Which pressure gives ZnPb3S4 (R-3m) the wanted lattice parameter c

Target: a lattice parameter c of 39.48 Å ± 0.01 Å for ZnPb3S4 (R-3m), by adjusting the pressure. Calculations: PBEsol, VASP. Settings available for runs: 0, 0.5, 1 and 2 GPa. Intermediate values are not covered.

At 0 GPa, the calculation gives 39.76 Å. The value so far is too high. Since pressure usually shortens the lattice parameters, the next setting is 1 GPa, which gives 39.63 Å. A straight line through the two latest runs hits the target near 2.15 GPa, so the next run is at 2 GPa. It gives 39.49 Å. This meets the target of 39.48 Å within tolerance, and the search ends after three runs in total.